Target: maximum zone-centre phonon frequency without LO shift of 349 cm⁻¹, tolerance 10 cm⁻¹, among 12 crystals that contain zinc. Maximum zone-centre phonon frequency without LO shift is computed per candidate, using PET-MAD-S 1.6+D3(BJ) in UPET 0.3.1. The table lists the known mean atomic mass of each candidate.

```json
[
  {"candidate": "Zn2TeSe", "structure": "P3m1", "mean atomic mass (u)": 84.33},
  {"candidate": "Zn2BeHg3Se6", "structure": "Cm", "mean atomic mass (u)": 101.28},
  {"candidate": "Zn2BrCl3", "structure": "P3m1", "mean atomic mass (u)": 52.84},
  {"candidate": "ZnGeN2", "structure": "R-3m", "mean atomic mass (u)": 41.51},
  {"candidate": "MgZn4Se4S", "structure": "Imm2", "mean atomic mass (u)": 63.38},
  {"candidate": "MgZn2CdSe4", "structure": "Pm", "mean atomic mass (u)": 72.92},
  {"candidate": "MgZnNF", "structure": "P-6m2", "mean atomic mass (u)": 30.67},
  {"candidate": "Zn2TeSe", "structure": "R3m", "mean atomic mass (u)": 84.33},
  {"candidate": "ZnO", "structure": "wurtzite", "mean atomic mass (u)": 40.69},
  {"candidate": "ZnInAsSe", "structure": "R3m", "mean atomic mass (u)": 83.52},
  {"candidate": "MgZnAsF", "structure": "P-6m2", "mean atomic mass (u)": 45.90},
  {"candidate": "MgZnPF", "structure": "P-6m2", "mean atomic mass (u)": 34.91}
]
```

Guide for the selection: in earlier results for crystals that contain zinc, mean atomic masses and maximum zone-centre phonon frequencies without LO shift mostly move in opposite directions. The first crystal calculated is MgZnPF, with a maximum zone-centre phonon frequency without LO shift of 404 cm⁻¹. This is too high, so a crystal with a higher mean atomic mass comes next: MgZnAsF, whose mean atomic mass is 45.90 u. It gives 355 cm⁻¹. Target met. This crystal ends the search after two runs.